Among 10 crystals that contain indium, the one with a band gap of 0.53 eV, within 0.08 eV, is sought. The band gap is calculated with PBE in GPAW 26.7.0 for one candidate at a time.

The formation energy of each candidate, known from earlier calculations, is listed below.

```
candidate	structure	formation energy (eV/atom)
InBiTeS2	Imm2	-0.242
ScInGe2O7	C2	-2.048
AlInS3	R-3	-0.783
GaIn2Sb2As	P3m1	-0.168
Ba2TaInO6	P4/mmm	-2.584
In2CuAgSe4	I-4	-0.432
Zn2InCuSe4	I-42m	-0.573
NaIn	CsCl type	-0.071
KInSn	half-Heusler	-0.077
CsInCl2	Cmcm	-1.392
```

Among crystals that contain indium, earlier results show that the band gap is mostly smaller where the formation energy is higher. The candidates are chosen with this in mind.

For KInSn, the first candidate, the calculated band gap is 0.00 eV. A lower formation energy is sought in the next candidate because the last result lies below the target. This leads to In2CuAgSe4, with -0.432 eV/atom, which gives 0.00 eV. This result is below the target, so a crystal with a lower formation energy is taken next: Zn2InCuSe4, whose formation energy is -0.573 eV/atom. It gives 0.20 eV. The last result falls short of the target. A candidate with a lower formation energy is therefore calculated: CsInCl2 (-1.392 eV/atom), which yields 1.96 eV. A linear estimate from the last two results places the target near a formation energy of -0.727 eV/atom. The closest remaining candidate is AlInS3, at -0.783 eV/atom, which yields 1.25 eV. The search was ended at this stage. According to the guiding rule and the values computed so far, a formation energy between -0.783 eV/atom and -0.573 eV/atom would be required. None of the untried candidates has a formation energy in that range. The closest value, 0.20 eV, was obtained for Zn2InCuSe4.